## Search over pressure for a target mean nearest-neighbour distance in BP (zinc blende)

Search log for BP (zinc blende): which pressure gives a mean nearest-neighbour distance of 1.9619 Å, with a tolerance of 0.0020 Å? Each point is a PET-MAD-S 1.6 calculation in UPET. We can run at 0, 2, 4, 6 and 8 GPa, with nothing in between.

Starting point 0 GPa yields 1.9662 Å.

Current result is too high, and pressure usually brings the atoms closer together. That points to 2 GPa, which comes out at 1.9586 Å.

Between the neighbouring settings 0 GPa and 2 GPa the result passes 1.9619 Å, but neither run lands within tolerance. Best available is 2 GPa (1.9586 Å). Interpolating linearly gives about 1.1 GPa.